# Crystals that contain strontium: search for a set effective hole mass

Which of 13 crystals that contain strontium had an effective hole mass of 1.248 mₑ, to within 0.090 mₑ, was determined by calculating one candidate at a time with PBE in GPAW.

The minimum direct gap of each candidate was known from earlier calculations and is listed in the table below.

| candidate | structure | minimum direct gap (eV) |
|---|---|---|
| BaSrTi2O6 | Pmm2 | 2.297 |
| BaSrHfTiO6 | Pmmm | 2.439 |
| SrSc2HfO6 | P4/mmm | 1.719 |
| Sr2WMoO8 | I-4 | 3.850 |
| SrSn2PbO6 | I-42m | 1.743 |
| SrMoO4 | I4_1/a | 3.640 |
| Sr3CaPtO6 | R-3c | 2.301 |
| SrMgS2 | R-3m | 3.026 |
| SrScCuS3 | Cmcm | 1.126 |
| Sr2ScNbO6 | P4/mmm | 0.960 |
| Rb2Sr2I3Cl3 | Pmmm | 3.725 |
| SrPbSe2 | R-3m | 1.456 |
| Sr3ZnPtO6 | R-3c | 2.572 |

Earlier results for crystals that contain strontium had shown that those with a larger minimum direct gap mostly had a larger effective hole mass. This guided the choice of candidates. The first candidate was SrSc2HfO6, with an effective hole mass of 1.032 mₑ. The value lay below the target. BaSrTi2O6, with a larger minimum direct gap of 2.297 eV, was calculated next and gave 1.233 mₑ. This was the crystal that had been looked for, and the search ended.